The biaxial strain in the (10-10) plane that gives GaCuO2 (R-3m) a chosen band gap

At which biaxial strain in the (10-10) plane does the band gap of GaCuO2 (R-3m) reach 2.00 eV? A deviation of 0.01 eV is allowed. The runs use G0W0@PBEsol in VASP 6.6.1. The structures came from an earlier relaxation. That relaxation used HSE06. The settings at which a calculation may be performed are restricted to -0.5, 0, +0.5 and +1 %.

The search begins at -0.5 %. There the value is 2.19 eV. The first run used a setting at one end of the range. Its result was too high. Only settings on one side remain. The next run uses 0 %. It gives 2.15 eV.

The value moved toward the target. It did not reach it. A run at +0.5 %, further in the same direction, gives 2.07 eV. A straight line through the last two runs reaches the target at about +0.94 %. The nearest available setting is +1 %. It gives 2.00 eV. The target is met within the tolerance. That ends the search after four runs.